**Search for a specified density among crystals that contain vanadium**

The objective is to find, among 11 crystals that contain vanadium, a crystal whose density is 8.6 g/cm³ within 0.2 g/cm³. Each candidate is calculated separately with PBE in CP2K 2026.2.

Each candidate is listed below together with its known mean atomic mass.

```
candidate	mean atomic mass (u)
ZrVSi (P4/nmm)	57
Y2VGaO7 (Cm)	37
TiV2W (Heusler)	83
VSiGe (I4mm)	51
VMoN2 (P-3m1)	44
NbVW2Si4Ge4 (Pmma)	76
Li4VInO6 (Cm)	24
VO (rock salt)	33
TiVW2Si4 (Pmm2)	72
TiVWC (R3m)	74
VMoN2 (Pmm2)	44
```

Within crystals that contain vanadium, earlier results show a higher density for most of those with a higher mean atomic mass. This serves as a guide in choosing among the candidates. The initial candidate is VMoN2 (Pmm2), which gives 7.7 g/cm³. The result lies below the target, so ZrVSi is taken next because of its higher mean atomic mass of 57 u. It gives 5.7 g/cm³. The calculation for ZrVSi runs against the rule of thumb, moving the result away from the target. Other influences besides the mean atomic mass must be present. The search continues. Since the result falls short of the target, the next candidate should have a higher mean atomic mass. This is TiV2W (83 u), which gives 9.3 g/cm³. From a straight line through the previous two results, the target should lie at a mean atomic mass of about 78 u. The nearest remaining crystal, NbVW2Si4Ge4 at 76 u, gives 8.6 g/cm³. This is the crystal in question, and no further candidates are examined.